Among 12 crystals that contain copper, a crystal with a mean nearest-neighbour distance of 2.42 Å, within 0.02 Å, was sought by calculating the mean nearest-neighbour distance of one candidate after another with r2SCAN in GPAW 26.7.0. The candidates are listed below together with their known mean atomic masses.

| candidate | structure | mean atomic mass (u) |
|---|---|---|
| ZnCuSn2O6 | R3 | 46 |
| VCu3Se3S | R3m | 64 |
| CuHg2Bi | Heusler | 168 |
| InCuSe2 | P-4m2 | 84 |
| NaCu2 | cubic Laves | 50 |
| InCu2 | C2/m | 81 |
| AlCuTeS | P-4 | 63 |
| MnCu2SnTe4 | I-42m | 101 |
| TiInCu2 | Heusler | 72 |
| TiNb2NiCu6 | P4mm | 67 |
| CuAu3Sn2 | Immm | 149 |
| CdCu2SnTeSe3 | Cm | 90 |

The choice was guided by earlier results for crystals that contain copper, in which a higher mean atomic mass usually accompanied a larger mean nearest-neighbour distance. For InCu2, the first crystal calculated, the mean nearest-neighbour distance is 2.57 Å. This is too high, so a crystal with a lower mean atomic mass is taken next: AlCuTeS, with a mean atomic mass of 63 u. It gives 2.41 Å. This crystal is therefore the one that was sought, and the search ended there.